We want to find the pressure at which AlCu2Ag (R3m) has a lattice parameter c of 20.849 Å, to within 0.010 Å. The calculations are done with PBEsol in VASP. For this question, only the settings 0, 1.5, 3, 4.5 and 6 GPa are open to us in the runs.

At 1.5 GPa, the first calculation gives 20.771 Å. Known from physics: pressure usually shortens the lattice parameters. With the current value too low, the search moves to 0 GPa and obtains 20.846 Å. This lies within the tolerance around the target of 20.849 Å, so the search ends after two runs.